Screening of crystals that contain phosphorus for a given electronic permittivity

Target: electronic permittivity of 5.5 (tolerance 0.2). Candidates: 12 crystals that contain phosphorus. Method: LDA, the unnamed code, one candidate per run.

Earlier calculations give the following band gap for each candidate.

| candidate | band gap (eV) |
|---|---|
| Al2AsP (P-4m2) | 1.102 |
| Al3AsP2 (P3m1) | 1.213 |
| AlP (zinc blende) | 1.420 |
| Ga2BP3 (Cc) | 0.949 |
| Li3PS4 (I-42m) | 2.695 |
| GaAlP2 (P-4m2) | 1.408 |
| Al2InP3 (P3m1) | 1.123 |
| GaP (zinc blende) | 1.383 |
| Al2GaP3 (P3m1) | 1.384 |
| Li3PSe2S2 (Fmm2) | 2.211 |
| ZrPCl (P3m1) | 1.560 |
| Li3PSeS3 (Cm) | 2.436 |

Trend used for selection, valid for crystals that contain phosphorus: a larger band gap usually goes with a lower electronic permittivity, according to earlier results. Candidate 1: Li3PS4, result 4.5. The result falls short of the target. The next choice, Li3PSeS3, has a smaller band gap of 2.436 eV and gives 4.8. Below target. A candidate with a smaller band gap is taken: Li3PSe2S2, band gap = 2.211 eV, giving 5.0. Fitting a straight line to the last two points gives a band gap of about 1.649 eV. ZrPCl, at 1.560 eV, is the nearest match left. It yields 10.9. Status: no match. Expected band gap range, from the results so far and the search rule: 1.560 eV to 2.211 eV. Untried candidates in that range: none. Closest result: Li3PSe2S2, with 5.0.